# Search over thickness of a film with (010) faces for a target mean nearest-neighbour distance of VWSi4 (Cmmm)

Calculations with MACE-MPA-0 in MACE were used to find at which thickness of a film with (010) faces the mean nearest-neighbour distance of VWSi4 (Cmmm) came to 2.460 Å, within 0.004 Å. No runs were possible at settings other than 3.9, 7.8, 11.7 and 15.6 Å.

The first run, at 15.6 Å, gave 2.541 Å.

Because the first run had already used an extreme setting and its value was too high, the search could only move in one direction. The next run used 11.7 Å, which gave 2.531 Å.

The last step went the right way but not far enough, so the next run was at 3.9 Å, further on. It gave 2.463 Å.

The result matched the target of 2.460 Å within the tolerance, and no further runs were made.